Adjustment of the lattice parameter c of ZrTiO4 (P-4m2) through the pressure

Calculations with r2SCAN, performed in VASP, are used to find the pressure that brings the lattice parameter c of ZrTiO4 (P-4m2) to 4.98 Å within 0.01 Å. The set of settings for which runs are possible is limited to 0, 5, 10 and 20 GPa.

The initial run is performed at 0 GPa and gives 5.20 Å. The last value was found to be too high. This points to the side of 5 GPa, because pressure usually shortens the lattice parameters, and a value of 5.12 Å was obtained with that setting. A linear estimate from the last two runs places the target at about 13.7 GPa. The calculation is therefore performed at 10 GPa, the closest available setting, and yields 5.06 Å. A straight line through the last two results reaches the target at about 16.7 GPa. The nearest available setting, 20 GPa, gives 4.97 Å. With 4.97 Å at 20 GPa, the target is met. In total, four runs were required.